## Setting the band gap of CsGaS2 (C2/c) by biaxial strain in the (001) plane

We need the biaxial strain in the (001) plane that brings the band gap of CsGaS2 (C2/c) to 3.029 eV, within 0.007 eV. Runs are made with PBE in VASP 6.6.1. We can run at -2.4, -1.2, 0, +1.2 and +2.4 % and at no other setting.

Run 1 at -1.2 % gives 3.101 eV. The value is above target. To find the direction, we run at 0 %. Result: 3.066 eV.

A straight line through the last two runs reaches the target at about +1.3 %. The nearest available setting is +1.2 %. It gives 3.028 eV. This falls within the tolerance, and the search is done.